To find the strain along [010] under uniaxial stress at which NbCrO4 (Cmmm) attains a volume per atom of 11.11 Å³, within 0.01 Å³, we performed a series of PBE calculations with the unnamed code. Since runs are possible only at 0, +0.75, +1.5 and +2.25 %, the answer is restricted to these values.

Starting at 0 %, we obtain 11.00 Å³. It is known that stretching a crystal usually gives it more volume. As the current result was too low, this pointed to +0.75 % as the next setting, and the run there gave 11.06 Å³.

From a linear estimate through the previous two runs, the target should lie at about +1.37 %. The closest setting that can be used is +1.5 %, and it gives 11.12 Å³. The calculation at +1.5 % gives 11.12 Å³, which satisfies the target of 11.11 Å³. In total, three runs were needed.